## Finding the share of Os replaced by Ru at which AlOs (CsCl type) attains a target transverse speed of sound

At what share of Os replaced by Ru does the transverse speed of sound of AlOs (CsCl type) come to 3.102 km/s, within 0.030 km/s? Calculations with PBEsol in VASP provide the answer. Only a fixed set of settings could be run, namely 0, 25, 50, 75 and 100 %.

The first run, at 75 %, gave 3.547 km/s. The value was too high. Since one run alone does not indicate the direction, a second run followed at 50 %, giving 3.352 km/s. From a straight line through the previous two runs, I estimated about 18 %. The nearest setting available was 25 %, where the value came out as 3.195 km/s. The last two runs, joined by a straight line, point to about 10 %. I therefore calculated at 0 % and obtained 3.094 km/s. With this value inside the tolerance, I ended the search, having made four runs.